Calculations with GLLB-SC in GPAW 26.7.0 are carried out at several settings of biaxial strain in its plane in order to determine where the minimum direct gap of Sb4Te5Se (single layer) reaches 1.331 eV, within 0.006 eV. The atomic positions and cell parameters were fixed at the result of a preceding relaxation with PBE. The set of admissible settings is restricted to 0, +0.5, +1 and +2 %.

A first calculation is carried out at 0 %. It gives 1.355 eV. At the extreme setting used first, the computed value is too high. The remaining settings lie on a single side, and +1 % is taken next. It gives 1.299 eV. Fitting a straight line to the two most recent runs gives an estimate of about +0.43 %. The nearest setting that can be used is +0.5 %, where the result is 1.327 eV. This is sufficiently close to 1.331 eV, and the search concludes at this point.